**The density of crystals that contain nitrogen: locating a match**

Which of 12 crystals that contain nitrogen has a density of 7.5 g/cm³, within 0.4 g/cm³? We calculate the density one candidate at a time with CHGNet 0.3.0 in the chgnet package. The table below lists the known mean atomic mass of each candidate.

```json
[
  {"candidate": "AlIn4BN6", "structure": "P3m1", "mean atomic mass (u)": 48.43},
  {"candidate": "NbCrN", "structure": "P4/nmm", "mean atomic mass (u)": 52.97},
  {"candidate": "WN", "structure": "WC type", "mean atomic mass (u)": 98.92},
  {"candidate": "HfWN2", "structure": "P-6m2", "mean atomic mass (u)": 97.59},
  {"candidate": "In5As2P2N", "structure": "R3m", "mean atomic mass (u)": 79.99},
  {"candidate": "Al2BN3", "structure": "P3m1", "mean atomic mass (u)": 17.80},
  {"candidate": "Sc2Al3In2N7", "structure": "R3m", "mean atomic mass (u)": 35.61},
  {"candidate": "Si2Ge3SnN8", "structure": "Pm", "mean atomic mass (u)": 36.06},
  {"candidate": "CrMoN2", "structure": "P6_3/mmc", "mean atomic mass (u)": 43.99},
  {"candidate": "NbN", "structure": "I4_1md", "mean atomic mass (u)": 53.46},
  {"candidate": "Ge3N4", "structure": "P31c", "mean atomic mass (u)": 39.13},
  {"candidate": "TiN", "structure": "P6_3/mmc", "mean atomic mass (u)": 30.94}
]
```

Earlier results for crystals that contain nitrogen show that those with a higher mean atomic mass mostly have a higher density. We use this to guide the choice. HfWN2 comes first. Its density is 14.6 g/cm³. That is too high, so we take a crystal with a lower mean atomic mass: NbCrN, with 52.97 u. It gives 7.7 g/cm³. The result satisfies the target 7.5 g/cm³, so the search ends here. It takes two runs.